## Tuning the change in volume per atom of NbPt3Se2S6 (P2/m) through the pressure

We ask at which pressure the change in volume per atom of NbPt3Se2S6 (P2/m) reaches −4.0 % within 0.4 %, and answer this with PBE+D3(BJ) calculations in GPAW. We compute this quantity only at 2, 4, 6 and 8 GPa.

The search begins at 8 GPa, which yields −11.2 %. Because the first run sits at an extreme setting and its value falls short of the target, every remaining candidate lies on one side. The next run uses 4 GPa and yields −6.8 %.

A straight line through the last two runs reaches the target at about 1.5 GPa. The nearest available setting, 2 GPa, gives −3.9 %. The result meets the tolerance, and no further runs are needed.